# Looking through crystals that contain potassium for the right maximum zone-centre phonon frequency without LO shift

In this example we search 11 crystals that contain potassium for one with a maximum zone-centre phonon frequency without LO shift of 541.60 cm⁻¹, within 30.00 cm⁻¹. Each candidate's maximum zone-centre phonon frequency without LO shift is calculated in turn with PBEsol in VASP 6.6.1. For every candidate we already know the mean atomic mass, as shown in the following table.

```
candidate         structure  mean atomic mass (u)
KTcS4                I4_1/a                    44
K2CdH4               I4/mmm                    28
KAgO2                  Cmcm                    45
KMgF3      cubic perovskite                    24
KNaAgI3                Pmm2                    92
KLiH2S2               P-4m2                    19
CsKHCl                 P4mm                    52
KHgAs3O6                 R3                    51
K2Na2I2O             I4/mmm                    56
KAsO2                  R-3m                    37
KPtF3      cubic perovskite                    58
```

A helpful pattern from earlier results on crystals that contain potassium is that a higher mean atomic mass usually comes with a lower maximum zone-centre phonon frequency without LO shift. We follow it when choosing.

We begin with K2CdH4, which gives a maximum zone-centre phonon frequency without LO shift of 1121.03 cm⁻¹. Too high. Following the rule of thumb, we move to a higher mean atomic mass and try KAgO2 (45 u), which gives 590.89 cm⁻¹. The result is above the target, so the next candidate should have a higher mean atomic mass. We choose KHgAs3O6, with 51 u, and get 812.32 cm⁻¹. The result for KHgAs3O6 has moved away from the target, against the rule of thumb, so mean atomic mass is not all that counts. We carry on with the search. Since the value is too high, we look for a higher mean atomic mass. K2Na2I2O has 56 u, and its result is 384.83 cm⁻¹. Using a linear estimate from the last two results, the target should lie at a mean atomic mass of about 54 u. The nearest candidate left is CsKHCl, at 52 u, which gives 534.53 cm⁻¹. This lies within the tolerance, so we have found our crystal after five runs.